The task is to find, among 11 crystals of space group Cmmm that contain copper, a crystal with a Fermi velocity of 2.69 ×10⁵ m/s to within 0.20 ×10⁵ m/s. Each candidate is calculated in turn with PBE in Quantum ESPRESSO.

For each candidate, the volume per atom has already been calculated, and these values are collected in the following table.

```
candidate,volume per atom (Å³)
CoNi2Cu,11.125
CuIr,13.693
NiCu,11.367
CoCu2Pt,12.861
Cu3Rh,12.596
CuPt,14.148
CoNiCu2,11.387
CoCu2Ag,13.206
CoCu,11.496
Ni3Cu,11.201
MgCu3,13.450
```

Among crystals of space group Cmmm that contain copper, a larger volume per atom has mostly gone with a higher Fermi velocity in earlier results, which helped direct the search.

The search starts with CoCu, for which the Fermi velocity is 3.28 ×10⁵ m/s. This is too high, so a crystal with a smaller volume per atom comes next: Ni3Cu, whose volume per atom is 11.201 Å³. It gives 2.73 ×10⁵ m/s. The search thus ends with this crystal as the one that was sought.